This section determines which strain along [001] under uniaxial stress brings the mean nearest-neighbour distance of MgS (rock salt) to 2.5801 Å within 0.0008 Å, using r2SCAN in VASP 6.6.1. Calculations are available only at 0, +1, +2 and +3 %.

The search starts at 0 %, where the result is 2.5966 Å. A value that is too high at the extreme setting of the range leaves only one direction open. The search continued with +1 % and obtained 2.5909 Å. A straight line through the previous two results crosses the target at about +2.9 %. Taking the nearest available setting, +3 %, yields 2.5802 Å. This lies within the tolerance, and the search ends after three runs.